# Biaxial strain in the (0001) plane and the volume per atom of InHg (R-3m)

The task is to find the biaxial strain in the (0001) plane at which the volume per atom of InHg (R-3m) reaches 27.697 Å³, within 0.020 Å³. SevenNet-0 calculations in SevenNet 0.13.0 provide the answer. The setup permits calculations at 0, +1, +2 and +3 % and at no other settings.

A first calculation at +1 % returns 27.504 Å³. The current result is too low, and stretching a crystal usually gives it more volume. The search therefore tries +3 % next and obtains 27.748 Å³.

With the target bracketed by +1 % and +3 %, the next setting is +2 %. It returns 27.625 Å³. The search ends without a match. Settings +2 % and +3 % are neighbours and bracket the target of 27.697 Å³, yet both results fall outside the tolerance. Setting +3 % comes closest with 27.748 Å³. Linear interpolation between the two places the target at about +2.6 %.